# Searching crystals that contain strontium for a set formation energy

Among 9 crystals that contain strontium, the aim was a formation energy of -1.76 eV/atom to within 0.06 eV/atom. Each candidate was calculated in turn with SevenNet-0 in SevenNet. The volume per atom of each candidate was known from earlier calculations:

| candidate | structure | volume per atom (Å³) |
|---|---|---|
| BaSrZrNbO6 | P4mm | 14.6 |
| SrZrSnPbO6 | F-43m | 14.4 |
| Sr3HfTi2O9 | P4/mmm | 13.0 |
| SrZr2PbO6 | I-42m | 14.5 |
| Sr2CaTi2O7 | I4mm | 12.9 |
| SrCd2P2 | P-3m1 | 24.5 |
| SrSc2SnO6 | R32 | 13.4 |
| Sr3Hf2NbO9 | P4/mmm | 14.1 |
| Sr2TiN2Cl2 | I4/mmm | 18.5 |

Earlier results for crystals that contain strontium showed that those with a larger volume per atom mostly had a higher formation energy, and this guided the choice.

For the first candidate, Sr3HfTi2O9, the formation energy came out as -3.24 eV/atom. The value fell short of the target, so we moved to a larger volume per atom and took Sr2TiN2Cl2 (18.5 Å³), which gave -1.74 eV/atom. This was the crystal the search had been looking for, found after two runs.